Which of the crystals that contain gallium has the minimum direct gap we want

I looked for a crystal with a minimum direct gap of 1.574 eV, within 0.040 eV, among 10 crystals that contain gallium, working through them one at a time with LAK in VASP.

From earlier calculations, the mean nearest-neighbour distance of each candidate is already known, as the table below shows.

```
candidate             mean nearest-neighbour distance (Å)
GaAs (zinc blende)                                   2.49
GaInP2 (P-4m2)                                       2.46
GaAlAs2 (R3m)                                        2.49
Ga4InN5 (I-4m2)                                      2.00
GaIn3N4 (P-4m2)                                      2.12
GaAgSeS (I2_12_12_1)                                 2.43
GaIn3As3P (Pmm2)                                     2.59
GaIn2AsP2 (P3m1)                                     2.51
GaAlN2 (R-3m)                                        2.06
Ga4SbP3 (P6_3mc)                                     2.43
```

For crystals that contain gallium, earlier results show the mean nearest-neighbour distance and minimum direct gap mostly move in opposite directions: where the mean nearest-neighbour distance is larger, the minimum direct gap is mostly smaller. That guided the choice.

1. To begin with I took GaAlAs2, which gave 1.269 eV.
2. Being too low, the result pointed to a crystal with a smaller mean nearest-neighbour distance. That was GaAgSeS, at 2.43 Å, with a result of 1.523 eV.
3. The value fell short, so I went on to GaIn3N4, whose mean nearest-neighbour distance of 2.12 Å is smaller. It came out at 0.389 eV.
4. Contrary to the rule of thumb, GaIn3N4 took the value further from the target, which shows that the mean nearest-neighbour distance does not decide everything. The search went on nonetheless. To bring the value up, the next candidate needed a smaller mean nearest-neighbour distance, so I took Ga4InN5 (2.00 Å), which gave 1.547 eV.

This is therefore the crystal the search was meant to find, reached after four runs.